Using vdW-DF-cx in SIESTA 5.4.2, I searched for the biaxial strain in the (001) plane at which Ge2OF2 (C2/m) has a density of 4.313 g/cm³, within 0.005 g/cm³. Runs were only possible at -1.5, -1, -0.5 and 0 %, so the answer is limited to those points.

At -1.5 %, the first calculation comes out at 4.349 g/cm³.

The value so far is too high. Since stretching a crystal usually lowers its density, the next setting to try is -1 %, which gave 4.314 g/cm³.

With that, the target is met within tolerance and no further runs are needed.